The aim of this series is to determine at which pressure the volume per atom of H4CSN2 (Pmc2_1) reaches 9.55 Å³, within 0.10 Å³. Calculations with r2SCAN+D3(BJ) in the unnamed code are used to answer this. Runs are possible at 0, 1, 2 and 4 GPa and at no other settings.

The initial run was made at 0 GPa and produced 10.57 Å³. Because pressure lowers the volume per atom, a value that is too high indicates which side of the range to pursue. The run at 1 GPa was chosen on that basis and yields 9.82 Å³. As the last step did not go far enough, though in the right direction, the next setting was 2 GPa. It produced 9.31 Å³. The available settings do not permit a result within the tolerance. The results for 1 GPa and 2 GPa, which are adjacent, bracket the target of 9.55 Å³ without either falling inside the tolerance. The setting 2 GPa comes nearest, with 9.31 Å³, and linear interpolation gives an estimate of about 1.5 GPa for the target.